# Selecting from single layers that contain oxygen by minimum direct gap

The task is to find, among 10 single layers that contain oxygen, a crystal whose minimum direct gap is 0.8 eV to within 0.1 eV. Candidates are computed one by one with PBE in the unnamed code. We already have the mean nearest-neighbour distance for each candidate from previous calculations:

```
candidate  mean nearest-neighbour distance (Å)
Bi2Se2O                                 2.6075
Bi2S2O                                  2.5195
Ba5SnO6                                 2.4054
V2MoO8                                  1.7227
Bi2Te2O                                 2.7495
La2Se2O                                 2.6572
Ge5SnO6                                 2.0100
Cd5SnO6                                 2.1988
ZnGe2O3                                 2.0531
WMoO6                                   1.7794
```

In earlier results for single layers that contain oxygen, candidates with a larger mean nearest-neighbour distance have mostly had a smaller minimum direct gap, which points the search in a useful direction. We calculate Bi2S2O first and obtain 1.0 eV. To bring the value down, we pick Bi2Se2O, whose mean nearest-neighbour distance of 2.6075 Å is larger. This yields 1.1 eV. Here the rule of thumb fails, since Bi2Se2O moves the result away from the target. We bear in mind that the mean nearest-neighbour distance is not all that counts and continue. To bring the value down, we pick Bi2Te2O, whose mean nearest-neighbour distance of 2.7495 Å is larger. This yields 0.8 eV. This is the crystal we were looking for, and the search ends here.